Control of the strain normal to the plane of Sc5InN6 (C2/m) by biaxial strain in the (001) plane

Calculations with PBE in VASP were used to find the biaxial strain in the (001) plane at which Sc5InN6 (C2/m) has a strain normal to the plane of 1.02 %, within 0.10 %. Calculations are available only at -1.6, -0.8, +0.8 and +1.6 %.

The starting point was -0.8 %, which gave 0.54 %. So far the result is too low. It is known that a crystal that is stretched in a plane usually gets thinner across it. The search therefore moves to -1.6 %. There the value is 1.09 %. This lies within the tolerance of the target value. No further runs are needed. An interpolation between the runs places the exact value of 1.02 % at about -1.498 %.